Screening crystals of space group I4/mmm that contain nitrogen for a target density of states near the Fermi level

This search covers 8 crystals of space group I4/mmm that contain nitrogen. The target is a density of states near the Fermi level of 0.45 states/eV per atom, within 0.01 states/eV per atom. r2SCAN calculations in VASP 6.6.1 are run for one candidate at a time. All calculations start from structures that PBE had already relaxed.

The following table gives the mean atomic mass of all candidates. These values were available before the search.

```
candidate  mean atomic mass (u)
SrN2                      38.54
Zr2HfN3                   67.16
CaN2                      22.70
MgN2                      17.44
Nb4N3                     59.09
Zr2NbN3                   52.90
Zr2VN3                    45.90
HfNb4N5                   62.01
```

Among crystals of space group I4/mmm that contain nitrogen, a higher mean atomic mass mostly goes with a lower density of states near the Fermi level. The search uses this rule to choose the next candidate.

The first candidate is Zr2VN3. Its density of states near the Fermi level comes out as 0.34 states/eV per atom. The value is below the target. The next candidate needs a lower mean atomic mass. MgN2 has 17.44 u and gives 0.51 states/eV per atom. From a linear estimate through the last two points, the target lies at a mean atomic mass of about 27.48 u. CaN2, at 22.70 u, comes closest and returns 0.45 states/eV per atom. This is the crystal that was looked for. No further candidates need to be checked.